Problem: find the biaxial strain in the (0001) plane at which the mean nearest-neighbour distance of Ga4TeSe2S (P3m1) reaches 2.416 Å within 0.002 Å. The mean nearest-neighbour distance is calculated with LDA in SIESTA. Runs can be performed at -4.5, -3, -1.5 and 0 %, and at no other setting.

Run 1: at 0 %, result 2.448 Å. The current result is too high, and stretching a crystal usually moves its atoms apart. The search therefore moves to -3 %. Result: 2.427 Å. A straight line through the two most recent runs puts the target at roughly -4.6 %. The next run uses -4.5 %, the closest possible setting, and yields 2.417 Å. The tolerance is met, and no further runs are needed. The search took three runs.